For TaW (Cmmm), I searched for the strain along [100] under uniaxial stress that sets its uniaxial stress to 4.951 GPa, within 0.600 GPa, using PET-OMAD-S in UPET 0.3.1. The settings available to me were limited to -3, -1.5, +1.5 and +3 %.

At +1.5 %, the result is 2.496 GPa. So far the value was too low. It is well established that more stretching needs more tensile stress, so the next setting to try was +3 %, and it gave 5.179 GPa. This falls within the tolerance, and I stopped there.